Question: at which share of Hf replaced by Ti does the lattice parameter a of HfO2 (P4_2/nmc) reach 3.5940 Å, within 0.0100 Å? Calculations with SevenNet-0 in SevenNet answer it. Runs are available only at 0, 25, 50, 75 and 100 %.

Run 1 at 50 % gives 3.5100 Å. That is too low. One run does not show which way to go. A second run is made at 75 %. It gives 3.4464 Å. By a straight line through the last two results, the target lies near 17 %. So the next run is at 25 %. It gives 3.5595 Å. A linear estimate from the last two runs puts the target at about 10 %. The next run is at 0 %, the nearest setting. Result: 3.5926 Å. That is close enough to 3.5940 Å. Search done after four runs.

All runs are listed below in the order in which they were made.

| share replaced (%) | a (Å) |
|---|---|
| 50 | 3.5100 |
| 75 | 3.4464 |
| 25 | 3.5595 |
| 0 | 3.5926 |